At which biaxial strain in the (001) plane does LuAlNiRe (F-43m) reach a Fermi velocity of 3.5 ×10⁵ m/s, within 0.1 ×10⁵ m/s? Runs with PBEsol in GPAW 26.7.0 answer this. The available settings are 0, +1.2, +2.4 and +3.6 %, and no others can be run.

Starting at 0 %: 4.0 ×10⁵ m/s. Run one sat at the edge of the available settings and came out too high. With one side left to search, +2.4 % is next. Result: 3.7 ×10⁵ m/s. The last two runs put the target at about +4.0 % on a straight line. The closest setting, +3.6 %, gives 3.5 ×10⁵ m/s. This result is close enough to 3.5 ×10⁵ m/s, and the search ends.